Runs with PBE in Quantum ESPRESSO were carried out on Al2O3 (R-3c) to find the pressure that gives a mean nearest-neighbour distance of 1.8714 Å, within 0.0010 Å. The choice of setting is confined to 0, 2, 4 and 8 GPa, as runs cannot be performed anywhere else.

A first run was made at 0 GPa, giving 1.8770 Å.

It is known that pressure usually brings the atoms closer together. As the current value is too high, 2 GPa is chosen for the next run, and a value of 1.8716 Å is obtained. The value is accepted, since it falls within the tolerance of the target. The search ends after two runs.